We look among 12 crystals that contain lead for one with a volume per atom of 13.47 Å³, within 0.70 Å³. Each candidate is calculated separately with PBE in VASP 6.6.1. Below is the mean atomic mass of each candidate, known before the search starts.

| candidate | structure | mean atomic mass (u) |
|---|---|---|
| PbBi | WC type | 208.1 |
| Li4InAuPb2 | R-3m | 94.2 |
| LaPb2PS6 | C2/m | 77.7 |
| Cs2Pb2Br3Cl3 | P-4m2 | 102.6 |
| MgPb2SeS2 | Imm2 | 97.0 |
| NbAlPb2O6 | Pmm2 | 63.0 |
| Si3Pb2C5 | Cm | 55.9 |
| TiVPb3 | Cmce | 144.1 |
| ZrHfPb2O6 | R3m | 78.0 |
| Si5SnPbC5 | P3 | 43.9 |
| MnPbBi | Fddd | 157.0 |
| Cd3Pb3Te3SeS2 | Cm | 123.7 |

Earlier results for crystals that contain lead show that those with a higher mean atomic mass mostly have a larger volume per atom. We use this to decide which candidate to try next.

We start with Cd3Pb3Te3SeS2 and obtain 28.22 Å³. That is too high, so the next candidate has a lower mean atomic mass: Si5SnPbC5, with 43.9 u. It gives 13.59 Å³. So this is the crystal we were looking for.